Matching a wanted density within crystals that contain sulfur

The search covers 8 crystals that contain sulfur. Target: a density of 5.380 g/cm³, within 0.100 g/cm³. Each candidate is calculated in turn, with PBEsol in VASP 6.6.1. Below, each candidate appears with its known mean atomic mass.

| candidate | structure | mean atomic mass (u) |
|---|---|---|
| HfSn2Pb3S9 | Cmmm | 88.4 |
| Yb2SO | P4/mmm | 98.5 |
| Sn8SeS7 | P2/m | 78.3 |
| Zn6Te2SeS3 | P3m1 | 68.6 |
| Mg3Al2S6 | R3 | 29.0 |
| NaLiMn4S8 | F-43m | 36.2 |
| Mg4TeSe2S | Pmm2 | 51.9 |
| SrAg4CS | P-6m2 | 80.5 |

Earlier results for crystals that contain sulfur show a trend. Those with a higher mean atomic mass mostly have a higher density. This guides the choice.

The search starts with Yb2SO. The result is 9.339 g/cm³. Too high. Mg4TeSe2S, with a lower mean atomic mass of 51.9 u, comes next. It yields 3.212 g/cm³. A straight line through the last two results puts the target at a mean atomic mass of about 68.4 u. Of the remaining candidates, Zn6Te2SeS3 comes nearest, at 68.6 u. It gives 5.045 g/cm³. Linear estimate for the mean atomic mass: about 71.7 u. Nearest remaining candidate: Sn8SeS7, at 78.3 u. Result: 5.424 g/cm³. This crystal fits the requirement. No further candidates are needed.